### Biaxial strain in the (110) plane needed to reach a target mean nearest-neighbour distance for InAgI2 (I4/mcm)

At which biaxial strain in the (110) plane does the mean nearest-neighbour distance of InAgI2 (I4/mcm) reach 3.0691 Å, within 0.0007 Å? Calculations with r2SCAN in VASP answer this. At settings other than -1, 0, +1 and +2 %, no runs can be done.

At 0 %, the first run gives 3.0672 Å. So far the result is too low. Because stretching a crystal usually moves its atoms apart, the search turns to +1 %. The run there gives 3.0705 Å. Neither 0 % nor +1 % hits the target of 3.0691 Å within the tolerance, although the two neighbouring settings bracket it. With 3.0705 Å, +1 % comes closest. On a straight line between their results, the target falls at about +0.6 %.